Which of 11 crystals that contain nitrogen has a band gap of 3.3 eV, within 0.1 eV? The band gap is calculated for one candidate at a time, with HSE06@PBE in GPAW. Structure relaxation was done earlier, with r2SCAN.

The mean atomic mass is already available for each candidate. It is shown in the table.

<table>
<tr><th>candidate</th><th>structure</th><th>mean atomic mass (u)</th></tr>
<tr><td>Ga3AlN4</td><td>P3m1</td><td>36.5</td></tr>
<tr><td>LaZrNO2</td><td>Pmma</td><td>55.2</td></tr>
<tr><td>ZnCd5W2N8</td><td>P1</td><td>69.2</td></tr>
<tr><td>NbN</td><td>I4_1md</td><td>53.5</td></tr>
<tr><td>YN</td><td>rock salt</td><td>51.5</td></tr>
<tr><td>InAlN2</td><td>Cm</td><td>42.5</td></tr>
<tr><td>ZrSi2N4</td><td>P2_1/m</td><td>29.1</td></tr>
<tr><td>SrSn6N8</td><td>Imm2</td><td>60.8</td></tr>
<tr><td>YAl2N3</td><td>P2_1/m</td><td>30.8</td></tr>
<tr><td>GaB2N3</td><td>P3m1</td><td>22.2</td></tr>
<tr><td>Ga7BN8</td><td>Pm</td><td>38.2</td></tr>
</table>

For crystals that contain nitrogen, earlier results link a higher mean atomic mass with a smaller band gap in most cases. The choice of the next candidate followed this rule.

1. InAlN2 is calculated first. Its band gap comes out as 2.3 eV.
2. The result is below the target. So the next candidate has a lower mean atomic mass: ZrSi2N4, at 29.1 u. It gives 3.3 eV.

The crystal meets the condition. The search took two runs.